**Finding a crystal with a given band gap among films that contain nitrogen**

There are 11 films that contain nitrogen to choose from. The aim is a band gap of 0.80 eV, within 0.08 eV. Candidates are calculated one after the other with r2SCAN in VASP. The mean nearest-neighbour distance of each candidate is known from earlier calculations. The values are listed below.

| candidate | crystal structure | film | mean nearest-neighbour distance (Å) |
|---|---|---|---|
| ZnSiN2(11-20) | P3m1 | 4.6 Å | 1.7480 |
| WMoN2(11-20) | P-6m2 | 4.3 Å | 2.0802 |
| InN(11-20) | wurtzite | 7.1 Å | 2.1027 |
| ScIn2N3(100) | Cmc2_1 | 5.3 Å | 2.0768 |
| YWN3(001) | C2/c | 11.6 Å | 1.9260 |
| AlN(110) | rock salt | 21.5 Å | 1.9835 |
| ZrHf2CN(11-20) | R3m | 6.5 Å | 2.1145 |
| TaNb2CN2(110) | I4mm | 8.8 Å | 2.1393 |
| Ta2CN(11-20) | P3m1 | 6.5 Å | 2.0010 |
| MgSiN2(11-20) | R-3m | 5.7 Å | 1.8308 |
| NbAlN2(11-20) | R-3m | 8.7 Å | 1.9915 |

We draw on earlier results for films that contain nitrogen. In these, a larger mean nearest-neighbour distance usually comes with a smaller band gap. The search is guided accordingly. The first candidate is NbAlN2(11-20). Its band gap comes out as 0.00 eV. The value is too low. A smaller mean nearest-neighbour distance is called for, so YWN3(001) comes next (1.9260 Å). The result is 1.93 eV. A straight line through the two latest results suggests a mean nearest-neighbour distance of about 1.9643 Å. Since AlN(110) lies nearest, at 1.9835 Å, it is calculated next. The value is 1.66 eV. This search closes without a result after three runs. Its guiding rule and the values found so far point to a mean nearest-neighbour distance above 1.9835 Å and below 1.9915 Å. No candidate left untried lies in that window. The best approach was 0.00 eV, for NbAlN2(11-20).